A target electron affinity: choosing among films with (110) faces

Here the search runs over crystals, not settings: 11 films with (110) faces, each calculated in turn with HSE06@PBE in GPAW, until one has an electron affinity of 4.393 eV within 0.100 eV. Before these calculations, the structures had been relaxed with a different method, PBEsol.

From earlier calculations we already know the band gap for each candidate:

```
candidate      crystal structure                     film  band gap (eV)
SrF2(110)               fluorite                    8.2 Å           7.57
CsKS(110)           half-Heusler                   10.9 Å           2.64
HfC(110)             zinc blende                   14.1 Å           0.87
BPC2(110)                 P222_1                   11.4 Å           0.79
In2TeS(110)               Pmn2_1                    7.8 Å           1.28
Y2Si2O7(110)                C2/m                   10.7 Å           5.94
Ga2AsP(110)                I-42d                   17.7 Å           1.56
Li4PC2N3(110)               Amm2                    4.0 Å           4.08
Si4PN3O2(110)                  –    9 Å, P at the surface           2.92
Cs2SnCl6(110)              Fm-3m                    7.3 Å           4.32
BaCaTe2(110)                   –  10 Å, Ca at the surface           2.43
```

We can use a trend from earlier results: in films with (110) faces, a larger band gap usually comes with a smaller electron affinity. Candidate one is Ga2AsP(110), and its electron affinity is 3.911 eV. The result is below the target, so we move to a smaller band gap. The crystal BPC2(110), at 0.79 eV, gives 4.413 eV. This crystal meets the target within the tolerance, and the search ends after two runs.